# The minimum direct gap of crystals of space group Pmmm and the selection of a candidate

The question was which of 11 crystals of space group Pmmm had a minimum direct gap of 3.670 eV, within 0.200 eV. The minimum direct gap was calculated with HSE06@PBE in GPAW 26.7.0, one candidate at a time. Relaxation of the crystal structures had been carried out earlier, with PBEsol.

Before the search, the mean atomic mass of every candidate was available. These values are listed in the table that follows.

| candidate | mean atomic mass (u) |
|---|---|
| Zr2SiGeO8 | 34.3 |
| Cs2SnPbBr3Cl3 | 93.8 |
| NaCdHBr2 | 59.2 |
| CsCdI2Br | 115.8 |
| Cs2SnPbIBr5 | 111.8 |
| SiGeSn2O8 | 38.8 |
| Mg3ZnO4 | 25.3 |
| BaSrZrSnO6 | 53.1 |
| Tl2SnPbIBr5 | 126.1 |
| BaSrZrHfO6 | 59.1 |
| BaCaZrHfO6 | 54.3 |

The selection was guided by earlier results for crystals of space group Pmmm, in which the minimum direct gap was mostly smaller where the mean atomic mass was higher.

1. The search began with CsCdI2Br, which gave 2.258 eV.
2. As the value was below the target, Cs2SnPbBr3Cl3 was calculated next, having a lower mean atomic mass, 93.8 u. It gave 1.347 eV.
3. The calculation for Cs2SnPbBr3Cl3 went against the rule of thumb and led away from the target. Evidently more than the mean atomic mass mattered. The search went on. As the value was below the target, BaSrZrSnO6 was calculated next, having a lower mean atomic mass, 53.1 u. It gave 5.561 eV.
4. Since the result was too high, the search moved to NaCdHBr2, a crystal with a higher mean atomic mass of 59.2 u. Its value was 3.571 eV.

The crystal examined last was accordingly the one being looked for.